The aim is to find the thickness of a film with (100) faces at which the mean nearest-neighbour distance of Sr2Ca2Bi2O (Imm2) equals 2.691 Å to within 0.001 Å. Calculations were performed with PBEsol in the unnamed code. Calculations are available only at 4.8, 7.2, 9.6 and 12 Å.

The search starts at 9.6 Å, with a result of 2.694 Å.

The result lies above the target. A second run at 4.8 Å, needed to establish the direction, gives 2.675 Å.

The target is bracketed by the runs at 4.8 Å and 9.6 Å. A run at 7.2 Å, between them, yields 2.691 Å.

This value lies within the tolerance of the target, and the search stops here.

The complete set of runs, in the order performed, is given in the following table.

| thickness (Å) | mean nearest-neighbour distance (Å) |
|---|---|
| 9.6 | 2.694 |
| 4.8 | 2.675 |
| 7.2 | 2.691 |